# Searching crystals that contain copper for a crystal with a chosen maximum atomic spin moment

Calculations with RPBE in GPAW, one candidate at a time, are used to find which of 14 crystals that contain copper has a maximum atomic spin moment of 1.60 μB, allowing 0.10 μB. These calculations started from structures already relaxed with PBEsol. What earlier calculations tell us about the density of states near the Fermi level of the candidates is summarised in this table.

```
candidate	structure	DOS within 0.2 eV of the Fermi level (states/eV per atom)
CoCuAgBi	P3m1	0.8
CoCu2Pt	P4mm	0.6
MgFeCuMo	P4mm	0.6
Ti3Ta2Co4Cu	P4mm	1.0
VCuSeO	Pmm2	0.5
CoCu	WC type	0.9
MnCu2SnTe4	I-42m	0.3
MnCu2SnSe4	I-42m	0.2
VCuSeS	Pmm2	0.4
AlCoCu2	P4mm	0.5
MnCu2SnS4	I-42m	0.1
CoCu3	Pmmm	0.8
CoNiCu2	P4mm	0.7
VCuTeSe	Pmm2	0.4
```

In earlier calculations on crystals that contain copper, a higher density of states near the Fermi level has mostly been accompanied by a smaller maximum atomic spin moment, which gives the search a sensible direction. First in line is CoCuAgBi, with a calculated maximum atomic spin moment of 1.04 μB. That is too low, so the next candidate should have a lower density of states near the Fermi level: CoNiCu2, with 0.7 states/eV per atom. It gives 1.63 μB. This result is close enough to the target of 1.60 μB, which makes this crystal the one sought.